Here we look for the shear strain between [0001] and [1-100] at which the mean nearest-neighbour distance of CsLaS2 (R-3m) equals 3.0463 Å, within 0.0020 Å, based on PBE calculations in GPAW. Runs are available only at the following settings: 0, +1.5, +3 and +4.5 %.

At 0 %, the starting point, the result is 3.0879 Å. Since the first value, taken at one end of the available settings, was too high, the remaining candidates all lie on a single side. Next comes +1.5 %, and it gives 3.0739 Å. A linear estimate based on the last two runs suggests +4.5 %. Since +4.5 % is the nearest setting available, that is where the next run goes. It gives 3.0449 Å. This is close enough to 3.0463 Å, so no further runs are needed.